The task is to find, among 11 crystals that contain silicon, one whose band gap is 2.659 eV to within 0.100 eV. Each candidate is calculated separately with r2SCAN+rVV10 in VASP 6.6.1. The geometry of each crystal was taken from a previous relaxation with PBEsol.

Below, each candidate is listed with its mean atomic mass, which is known beforehand.

| candidate | mean atomic mass (u) |
|---|---|
| SnSiO4 (P-42_1m) | 35 |
| Si2PbN4 (Pm) | 46 |
| ZrHfTi2Si4 (Pmmm) | 60 |
| SiO2 (P3_221) | 20 |
| Ni2SiGe (Pmc2_1) | 55 |
| Co2NiSi6 (Immm) | 38 |
| Ti2SiGeN4O2 (P1) | 28 |
| Co3RuSi3Ge (R3) | 54 |
| HfCoWSi2 (I-4m2) | 95 |
| HfSi2SnO8 (Pmmm) | 40 |
| Cd4SiS6 (Cc) | 61 |

Earlier results for crystals that contain silicon show that those with a higher mean atomic mass mostly have a smaller band gap. This guides the choice.

We begin with SiO2. Its band gap comes out as 6.363 eV. The result is above the target. We therefore turn to a crystal with a higher mean atomic mass, namely ZrHfTi2Si4 (60 u), and obtain 0.000 eV. Since the value is too low, we choose SnSiO4, whose mean atomic mass is lower, at 35 u. Its result is 2.708 eV. Its value matches the target of 2.659 eV within the tolerance, and the search stops after three runs.